## Tuning the density of YN (rock salt) by pressure

The goal is a density of 5.76 g/cm³ for YN (rock salt), within 0.01 g/cm³. The setting varied is the pressure. Calculations use r2SCAN in the unnamed code. Runs are possible only at the following settings: -2, 0, 1.5 and 5 GPa.

The first run is at 0 GPa. It gives 5.83 g/cm³.

The current value is too high. It is known that pressure raises the density. The search therefore moves to -2 GPa, which gives 5.76 g/cm³. The result is close enough to the target. The search finishes after two runs.